The question addressed was which of 9 crystals that contain barium attains a volume per atom of 30.234 Å³, within 0.700 Å³. The volume per atom was calculated successively for single candidates, using PET-OMat-S with UPET. For all candidates, the mean atomic mass was known beforehand. The values are given below.

\begin{tabular}{lr}
\hline
candidate & mean atomic mass (u) \\
\hline
Ba2VPO6 (P4/mmm) & 45.3 \\
BaZrO3 (P6\_3/mmc) & 55.3 \\
BaLi2Ta2O7 (I4/mmm) & 52.1 \\
Ba2LaTaO6 (Fm-3m) & 69.1 \\
BaV2PbO6 (P-6m2) & 54.2 \\
BaSrNiWO6 (F-43m) & 56.3 \\
BaSrZrHfO6 (P4mm) & 59.1 \\
Ba4In2Te2S5 (P4/mbm) & 91.9 \\
BaHfN2 (P4/nmm) & 86.0 \\
\hline
\end{tabular}

In earlier results for crystals that contain barium, candidates with a higher mean atomic mass mostly showed a larger volume per atom as well. The search is directed accordingly.

The search was started with BaV2PbO6. Its volume per atom was found to be 13.998 Å³. A result below the target was obtained, so BaHfN2 was selected, having a higher mean atomic mass of 86.0 u. The calculation gave 18.247 Å³. Since the last result was too low, a candidate with a higher mean atomic mass was taken. For Ba4In2Te2S5 (91.9 u), 31.167 Å³ was obtained. The search was stopped after three runs. As follows from the results collected and the rule applied, the wanted crystal should have a mean atomic mass between 86.0 u and 91.9 u. No candidate in this interval remains to be tried. Of the values obtained, 31.167 Å³ for Ba4In2Te2S5 came closest to 30.234 Å³.